The search covers 12 crystals that contain sodium. Target: a minimum direct gap of 4.7 eV, within 0.2 eV. Each run is one LDA (VWN) calculation in FLEUR MaX-R8.1 for one candidate. Before these calculations, the structures had been relaxed with PBEsol. The table below gives the mean atomic mass of all candidates. These values are known beforehand.

| candidate | mean atomic mass (u) |
|---|---|
| Na3I2Br (P4/mmm) | 67 |
| Rb4KNaAu2O2 (P4/mmm) | 83 |
| NaZnAs (P4/nmm) | 54 |
| NaLaZr2O6 (Fm-3m) | 44 |
| NaBiS2 (I4_1/amd) | 74 |
| NaMgAs (P4/nmm) | 41 |
| NaSbS2 (R-3m) | 52 |
| NaLiSe (P4/nmm) | 36 |
| Ba4NaBi3O (I4/mcm) | 135 |
| KNaSe (P4/nmm) | 47 |
| NaF (rock salt) | 21 |
| KNa2Cl3 (Immm) | 32 |

Earlier results for crystals that contain sodium give a useful rule. A higher mean atomic mass mostly comes with a smaller minimum direct gap. So the mean atomic mass guides the choice.

For NaZnAs, the first candidate, the minimum direct gap is 0.3 eV. This is too low. So the next crystal should have a lower mean atomic mass. We take NaF, with mean atomic mass 21 u. It gives 6.0 eV. A straight line through the last two results puts the target at a mean atomic mass of about 29 u. Of the remaining candidates, KNa2Cl3 comes nearest (32 u). It gives 4.7 eV. The result is within the tolerance of the target. We have found the crystal.